## Tuning the mean nearest-neighbour distance of Si5Ge6Sn (Pm) by share of Ge replaced by C

The question considered here is the share of Ge replaced by C at which Si5Ge6Sn (Pm) attains a mean nearest-neighbour distance of 2.0770 Å, with a tolerance of 0.0300 Å. Calculations with PET-MAD-S 1.6, carried out in UPET 0.3.1, are used to answer it. Calculations are available only at 0, 16.7, 50, 83.3 and 100 %.

At 83.3 %, the starting point, the calculation gives 1.9553 Å.

The value lies below the target, but with only one point the direction in which to proceed is undetermined. A run at 50 % gives 2.0616 Å. This is within the tolerance of the target, and the search ends here.